The question was which of 15 crystals of space group I-4 reaches a bulk modulus of 104.7 GPa within 4.0 GPa, and we answered it by calculating one candidate at a time with PET-OMat-S in UPET 0.3.1.

Earlier calculations give the mean nearest-neighbour distance of each candidate, listed below.

```
candidate   mean nearest-neighbour distance (Å)
Cd2SiSnP4                                2.3869
Zr5SiN8                                  1.9392
Ca2WMoO8                                 1.9185
InTlCu2S4                                2.3806
Cu2HgSiSe4                               2.4122
Na2AlGaS4                                2.4059
Mg2SiSnN4                                1.8982
LiBePS4                                  2.1293
Mg4HgTe5                                 2.8252
Si4GePbN8                                1.7802
Mg2SiGeP4                                2.3487
MgAg2SiTe4                               2.6588
Al4SeC2S                                 2.0923
SiGeS4                                   2.1652
CoAg2SiTe4                               2.6273
```

For crystals of space group I-4, earlier results show a lower bulk modulus mostly where the mean nearest-neighbour distance is larger, so this trend guides the search.

A first calculation for Cu2HgSiSe4 yields a bulk modulus of 57.3 GPa. The result is under the target, so the next choice was LiBePS4, with its smaller mean nearest-neighbour distance of 2.1293 Å. It gives 36.4 GPa. The result for LiBePS4 moved away from the target, against the rule of thumb, so the mean nearest-neighbour distance is clearly not all that counts. We continued the search nonetheless. Since the result is too low, we chose Si4GePbN8, whose mean nearest-neighbour distance is smaller at 1.7802 Å, and obtained 203.2 GPa. A linear estimate from the last two results points to a mean nearest-neighbour distance of about 1.9864 Å. Among those left, Zr5SiN8 (1.9392 Å) is closest, with a result of 110.8 GPa. This is too high, so we turned to a crystal with a larger mean nearest-neighbour distance: Al4SeC2S, whose mean nearest-neighbour distance is 2.0923 Å, gives 105.7 GPa. This is within the tolerance, so the crystal sought has been found after five runs.